Crystals that contain indium: selection by Fermi velocity

Sought: a crystal, out of 12 crystals that contain indium, whose Fermi velocity is within 0.40 ×10⁵ m/s of 12.45 ×10⁵ m/s. Method: rSCAN. Program: VASP. One candidate per run. The calculations used structures previously relaxed with PBE. For all candidates the mean atomic mass is available in advance, as listed below.

| candidate | mean atomic mass (u) |
|---|---|
| InPd (CsCl type) | 110.62 |
| InNi2Sb (Immm) | 88.49 |
| TiInCN (P4/mmm) | 47.18 |
| CrInCN (P4/mmm) | 48.21 |
| InHg (R-3m) | 157.70 |
| InBSb2 (R3m) | 92.29 |
| InHF (half-Heusler) | 44.94 |
| InAg (P4/mmm) | 111.34 |
| InCo2Ni (I4/mmm) | 72.84 |
| In2CO (R3m) | 64.41 |
| InSb (Pmmn) | 118.29 |
| In2TeS (R-3m) | 97.32 |

In earlier results for crystals that contain indium, mean atomic mass and Fermi velocity mostly rise together, with a higher mean atomic mass corresponding to a higher Fermi velocity. Candidates are chosen accordingly. InPd is taken first. Result: 10.74 ×10⁵ m/s. Below target, so the next choice is InSb, with a higher mean atomic mass of 118.29 u. It yields 11.27 ×10⁵ m/s. Too low. Moving to a higher mean atomic mass, InHg (157.70 u) is calculated next and gives 12.28 ×10⁵ m/s. This crystal satisfies the tolerance for the target value 12.45 ×10⁵ m/s, which ends the search after three runs.